Goal: a substitution energy of 4.1 eV (tolerance 0.2 eV) among 10 point defects in crystals that contain silicon. Method: BEEF-vdW in VASP 6.6.1, one candidate per run.

The table below gives the change in volume per atom of each candidate, taken from earlier calculations.

```
candidate  crystal structure                      defect  change in volume (%)
Si4GeC2                  R3m  As-doped, cell of 42 atoms                 0.518
Mg8SiGe3               Pm-3m  Sb-doped, cell of 24 atoms                 2.343
Y2Si2O7                 C2/m  Hf-doped, cell of 33 atoms                -1.646
Nb2Si3C5                P3m1  Ge-doped, cell of 40 atoms                 2.696
AlCo2Si2               P-3m1  Ge-doped, cell of 45 atoms                 0.592
PtSi                    Pnma  Zr-doped, cell of 32 atoms                 1.141
SiO2                  P3_221  Cd-doped, cell of 54 atoms                 3.033
NiSi2               fluorite  Pb-doped, cell of 48 atoms                 5.424
SiGe5                   C2/m  Ga-doped, cell of 24 atoms                 0.246
HfNi2Si2              I4/mmm  Ge-doped, cell of 45 atoms                 0.472
```

Earlier results for point defects in crystals that contain silicon link the two properties: a larger change in volume per atom mostly means a higher substitution energy. I pick the candidate accordingly.

I started with Ge-doped AlCo2Si2 and obtained 0.7 eV. The result is below the target. Next came Ge-doped Nb2Si3C5, with a larger change in volume per atom of 2.696 %, which gave 2.8 eV. Since the value falls short of the target, I took Cd-doped SiO2, whose change in volume per atom is larger at 3.033 %. The result was 10.5 eV. I stopped after three runs without finding the crystal. Given the search rule and my results, its change in volume per atom should lie between 2.696 % and 3.033 %, and every untried candidate falls outside that range. The best I reached was 2.8 eV for Ge-doped Nb2Si3C5.